We ask at which share of Mo replaced by W the formation energy of TaMo3CN3 (P3m1) reaches -0.423 eV/atom, within 0.005 eV/atom, and answer with PBE calculations in VASP. Runs are available at 0, 33.3, 66.7 and 100 % and at no other setting.

Our first run uses 0 % and returns -0.460 eV/atom. The opening run at the edge of the range returns a value below the target. That leaves settings on one side only, and 66.7 % comes next, with a result of -0.422 eV/atom. This falls inside the tolerance, and no further run is needed.